### ThSeO (P4/nmm): finding the thickness of a film with (100) faces that gives the wanted ionisation energy

The task: find the thickness of a film with (100) faces at which ThSeO (P4/nmm) has an ionisation energy of 5.179 eV, within 0.030 eV. We use HSE06 in VASP for each run. Before these calculations, the structures had been relaxed with r2SCAN. Pick from 4, 6, 8 and 10 Å. Those are the only settings we can run.

At 4 Å, the first run gives 6.633 eV. The first run sat at one end of the settings, and the value was too high. There is nowhere to go but the other way. So the next run uses 8 Å, which gives 5.104 eV. The target lies between the results at 4 Å and 8 Å. So the next run is at 6 Å, between the two. It gives 5.172 eV. This is close enough to the target of 5.179 eV, and we stop after three runs.

All the runs above are gathered in the next table. The order is the order in which they were run.

| thickness (Å) | ionisation energy (eV) |
|---|---|
| 4 | 6.633 |
| 8 | 5.104 |
| 6 | 5.172 |